## Matching a target quasiparticle mass enhancement within crystals that contain molybdenum

Which of 9 crystals that contain molybdenum reaches a quasiparticle mass enhancement of 1.250 within 0.009? We answer this by calculating each candidate in turn with PBEsol+DMFT in w2dynamics. The structures come from a prior relaxation with r2SCAN+rVV10. DMFT describes the paramagnet at 600 K. The table below lists the maximum lasting d-shell moment of every candidate from earlier calculations.

| candidate | structure | max. lasting moment of a d shell (μB) |
|---|---|---|
| Mo2Te2SeS | P3m1 | 0.092 |
| Pt2MoTe3Se3 | P3m1 | 1.002 |
| MoSnTe4 | P-6m2 | 0.063 |
| TiMoTe4 | P-6m2 | 0.100 |
| MoTe2 | CdI2 type | 0.136 |
| MoSnS4 | P2/m | 0.441 |
| ZrMoTe2S2 | P-6m2 | 0.086 |
| MoSe2 | CdI2 type | 0.126 |
| TiMoSe2S2 | P3m1 | 0.056 |

The choice follows a trend in earlier results for crystals that contain molybdenum: a larger maximum lasting d-shell moment usually comes with a larger quasiparticle mass enhancement. ZrMoTe2S2 comes first and gives 1.019. The result falls short of the target. We therefore pick MoSnS4, whose maximum lasting d-shell moment is larger at 0.441 μB, and obtain 1.254. It is the crystal the search is after, so no further candidate is checked.